To find the strain along [001] under uniaxial stress that brings the uniaxial stress of SrTi2PbO6 (Fm-3m) to −6.12 GPa (within 0.50 GPa), I ran a series of PBEsol calculations with GPAW 26.7.0. Only the following settings are available for the runs: -2, -1, +1 and +2 %.

I started at −1 %, which gives −2.86 GPa.

At this point the result is too high. The physics helps here: more stretching needs more tensile stress. So −2 % is the sensible next step, and it returns −6.05 GPa.

That meets the target within the tolerance, and the search ends here.